Which biaxial strain in the (001) plane gives Hf2SiGeO8 (I-4) a volume per atom of 9.944 Å³, within 0.008 Å³? We address this with r2SCAN calculations in VASP 6.6.1. Calculations are available only at 0, +0.5, +1 and +1.5 %.

We start at +1.5 %. This gives 10.117 Å³.
The result to date is too high. The next step follows from the fact that stretching a crystal usually gives it more volume. Setting +0.5 % gives 10.002 Å³.
Fitting a straight line to the last two points gives roughly 0.00 %. The nearest setting we can use is 0 %. It returns 9.948 Å³.
This agrees with the target within the tolerance, and the search ends.

The full sequence of runs is summarized below.

| strain (%) | volume per atom (Å³) |
|---|---|
| 1.5 | 10.117 |
| 0.5 | 10.002 |
| 0 | 9.948 |